# Screening crystals of space group P3m1 for a target minimum direct gap

Which of 9 crystals of space group P3m1 has a minimum direct gap of 2.753 eV, within 0.100 eV? The minimum direct gap is calculated for one candidate at a time with SCAN in GPAW. Listed below is the mean nearest-neighbour distance for each candidate, as found in earlier calculations.

```
candidate  mean nearest-neighbour distance (Å)
Zn2TeS                                    2.41
AlBN2                                     1.64
CuAsS2                                    2.32
InBN2                                     1.70
ZrSi3Ge4                                  2.43
B2AsP                                     1.99
GaBN2                                     1.66
Si3Sn                                     2.42
AlGa2AsP2                                 2.38
```

Earlier results for crystals of space group P3m1 show that those with a larger mean nearest-neighbour distance mostly have a smaller minimum direct gap. This guides the choice of candidates.

1. The search begins with AlGa2AsP2, which gives 1.874 eV.
2. This is too low, so a crystal with a smaller mean nearest-neighbour distance comes next: CuAsS2, whose mean nearest-neighbour distance is 2.32 Å. It gives 1.008 eV.
3. For CuAsS2, the value moved the wrong way despite the mean nearest-neighbour distance, which shows that the mean nearest-neighbour distance does not decide everything. The search continues from here. For B2AsP, chosen for its smaller mean nearest-neighbour distance of 1.99 Å after a result that was too low, the calculation gives 2.769 eV.

At 2.769 eV, the value for B2AsP meets the target of 2.753 eV, found after three runs.